**Finding the biaxial strain in the (001) plane that gives ZnSn7O8 (Pmm2) a chosen effective hole mass**

The question is which biaxial strain in the (001) plane brings the effective hole mass of ZnSn7O8 (Pmm2) to 1.59 mₑ, within 0.02 mₑ. Calculations with LDA in GPAW answer it. All crystal structures come from an earlier relaxation with r2SCAN+D3(BJ). The set of possible settings is limited to -1.5, -1, -0.5 and 0 %.

At 0 %, the first result is 1.72 mₑ. The first setting lay at the edge of the range. The resulting value was too high. The search could only continue in one direction. It continued with -1 %. The value there is 1.49 mₑ. Fitting a straight line to the last two points puts the target at about -0.57 %. The run at -0.5 %, the nearest option, gives 1.59 mₑ. This matches the target within the tolerance. The search ends here.